Which of 9 crystals of space group Cm has a band gap of 0.8 eV within 0.1 eV? To answer this, the band gap was calculated candidate by candidate using evGW0@r2SCAN in VASP 6.6.1. The calculations used crystal structures that had been relaxed with r2SCAN.

Known values of the mean atomic mass for the candidates are as follows.

| candidate | mean atomic mass (u) |
|---|---|
| ZnAu2SnSe3S | 106 |
| AlInBAs3 | 63 |
| B2SbAs | 55 |
| Ga3SbAsP | 73 |
| AlIn2AsP2 | 66 |
| ZnAg2SnSe3S | 84 |
| MgAlGaO4 | 26 |
| B3SbAsP | 43 |
| Al3SbAsP | 51 |

Within crystals of space group Cm, earlier results link a higher mean atomic mass to a smaller band gap in most cases. The candidates were chosen on this basis. For B2SbAs, the first candidate, the calculated band gap is 1.3 eV. The value lies above the target. AlInBAs3, whose mean atomic mass is higher at 63 u, was calculated next and gives 1.1 eV. Linear estimate: a mean atomic mass of about 75 u. Nearest remaining candidate: Ga3SbAsP, with 73 u. Result: 1.4 eV. Contrary to the expected trend, the result for Ga3SbAsP is further from the target. The mean atomic mass is therefore not all that counts. Further candidates were calculated. To lower the result, a candidate with a higher mean atomic mass was selected: ZnAg2SnSe3S, with 84 u. It gives 0.7 eV. For ZnAg2SnSe3S, the calculated value of 0.7 eV meets the target, and the search ends after four runs.